**Screening palladium-doped crystals by change in volume per atom**

The goal is a crystal with a change in volume per atom of -0.525 %, within 0.050 %. The candidates are 10 palladium-doped crystals. We compute them one after another with PET-MAD-S 1.6 in UPET. Previous calculations provide the distance to the site's neighbours for all candidates. The table below collects them.

```
candidate	crystal structure	defect	mean distance to neighbours (Å)
AlAg	P2/m	Pd-doped, cell of 32 atoms	2.8541
Al3Ag	Cmmm	Pd-doped, cell of 32 atoms	2.7877
NiRuSi4	P4/mmm	Pd-doped, cell of 24 atoms	2.4838
ZrCdCu2	Heusler	Pd-doped, cell of 32 atoms	2.7970
Cu	fcc	Pd-doped, cell of 27 atoms	2.5739
Ti2NiPtSi2	Pmn2_1	Pd-doped, cell of 24 atoms	2.7070
CoPtSi2	Pmn2_1	Pd-doped, cell of 32 atoms	2.5772
YIr2	cubic Laves	Pd-doped, cell of 24 atoms	2.6962
CuAu3	P4/mmm	Pd-doped, +1.5% biaxial strain in the (001) plane, cell of 32 atoms	2.8220
Zr3Au	Pm-3n	Pd-doped, cell of 32 atoms	3.0760
```

The choice of candidates follows a trend in earlier results for palladium-doped crystals. There, a larger distance to the site's neighbours mostly comes with a smaller change in volume per atom. The first candidate is Pd-doped YIr2. Its change in volume per atom comes out as 0.192 %. The result is too high. We therefore pick a crystal with a larger distance to the site's neighbours: Pd-doped AlAg, at 2.8541 Å. It gives -0.545 %. This crystal is therefore the one sought, and the search ends.